We searched 11 crystals that contain chlorine for a transverse speed of sound of 2.73 km/s within 0.05 km/s, calculating one candidate at a time with MACE-MPA-0 in MACE 0.3.16.

The known mean atomic mass of each candidate:

```
candidate	structure	mean atomic mass (u)
CsTaCl3	P6_3/mmc	84
CsPbBr2Cl	P4/mmm	107
La2Br3Cl3	P-3	78
Cs2NaLaCl6	P4/mmm	64
Na2ClF	P4/mmm	25
CsRbCl2O6	R3m	39
LaY3Cl12	P-6	52
K3I2Cl	P-3m1	68
La2B4BrClO8	P1	35
CuCl	wurtzite	49
CuCl	zinc blende	49
```

Earlier results for crystals that contain chlorine show that those with a higher mean atomic mass mostly have a lower transverse speed of sound, which guides the choice.

The search begins with Cs2NaLaCl6, at 1.71 km/s.

Below the target, hence La2B4BrClO8 next, whose mean atomic mass of 35 u is lower. Result: 2.74 km/s.

This lies close enough to the target of 2.73 km/s, which makes this crystal the answer.